At which share of As replaced by C does the lattice parameter b of Al4As3P (Amm2) reach 7.7929 Å, within 0.0020 Å? This is determined here through GFN1-xTB calculations in tblite. The runs were restricted to 0, 5.56, 8.33 and 16.67 %, and no other settings can be evaluated.

The run at 5.56 % returns 7.7982 Å. Being too high, the result calls for a second run to establish the direction. At 8.33 %, the value is 7.7936 Å. The value is sufficiently close to the target of 7.7929 Å, and the search is complete after two runs.